# Matching a set band gap across crystals of space group Amm2 that contain nitrogen

The target is a band gap of 2.30 eV, within 0.10 eV. The candidates are 12 crystals of space group Amm2 that contain nitrogen. One candidate at a time is calculated with rev-vdW-DF2 in Quantum ESPRESSO.

The table below lists one value per candidate. That value is the mean nearest-neighbour distance, taken from earlier calculations.

```
candidate  mean nearest-neighbour distance (Å)
GaBAsN                                   1.685
AlBAsN                                   1.676
ZnNiN2Cl2                                1.991
Al3B3PN5                                 1.613
GaB2N3                                   1.525
Ga2PN                                    1.966
MoSiH4N2                                 1.641
MgNiN2Cl2                                2.011
AlB7N8                                   1.468
B7SbN8                                   1.489
B2PN                                     1.562
Ga2BN3                                   1.589
```

Earlier results for crystals of space group Amm2 that contain nitrogen show a trend. Those with a larger mean nearest-neighbour distance mostly have a smaller band gap. This guides the choice of candidate. The first candidate is Ga2PN. Its band gap comes out as 0.00 eV. This is below the target. The next candidate should have a smaller mean nearest-neighbour distance. The choice is Ga2BN3 (1.589 Å), which gives 2.30 eV. This result meets the target of 2.30 eV. The search ends with this crystal.